## Biaxial strain in the (100) plane as a control on the minimum direct gap of As4Se3S3 (Cm)

I sought the biaxial strain in the (100) plane at which the minimum direct gap of As4Se3S3 (Cm) comes to 0.745 eV with a tolerance of 0.005 eV, running LDA calculations in SIESTA 5.4.2 at several settings. The atomic positions and cell shapes are those obtained by an earlier relaxation with PBE+D3(BJ). The available data are limited to the settings -2.25, -1.5, -0.75 and 0 %.

The run at 0 %, with which I began, gives 0.813 eV. I began at one end of the range of settings, and the result there was too high. All remaining candidates lie on the opposite side, so the second run uses -1.5 %. It gives 0.747 eV. That is close enough to 0.745 eV, and the search is complete.